The question is which pressure gives Ti3CrCN3 (Cm) a change in volume per atom of -1.138 %, to within 0.080 %. I answered it with SevenNet-l3i5 calculations in SevenNet. Runs are only available at 1.5, 3, 4.5 and 6 GPa.

Starting at 4.5 GPa: -1.709 %. That is too low, and one run doesn't tell which way to go, so I tried 6 GPa: -2.259 %. Drawing a straight line through the last two results gives about 2.9 GPa. At 3 GPa, the closest setting, the result is -1.153 %. That is close enough, so the search stops after three runs.